## Finding the pressure at which ZrHf2Pb3O9 (P4/mmm) reaches a target density

Goal: find the pressure that gives ZrHf2Pb3O9 (P4/mmm) a density of 9.98 g/cm³, to within 0.03 g/cm³. Method: PET-MAD-S 1.6 in UPET. Only 0, 2.5, 5 and 10 GPa can be used as settings.

The search begins at 0 GPa, where the value is 9.48 g/cm³. The value so far is too low. Since pressure raises the density, the next setting is 5 GPa. It gives 9.74 g/cm³. From the last two runs, a linear estimate gives about 9.6 GPa. The closest setting we can use is 10 GPa. This gives 9.98 g/cm³. This meets the target of 9.98 g/cm³. The search took three runs.